Dependence of the density of CrMoN2 (Cm) on the biaxial strain in the (100) plane and choice of a working point

The question here is which biaxial strain in the (100) plane gives CrMoN2 (Cm) a density of 7.74 g/cm³, to within 0.02 g/cm³. Calculations with SevenNet-l3i5, run in SevenNet, are used to answer it. Within this protocol, a run can be made at each of -1.2, 0, +1.2 and +2.4 %, and at no setting outside this list.

The first run, at 0 %, gives 7.85 g/cm³. So far the result is too high. It is known that stretching a crystal usually lowers its density. The search therefore continues with +1.2 %, and the calculation returns 7.74 g/cm³. That is within the tolerance, and no further run is needed.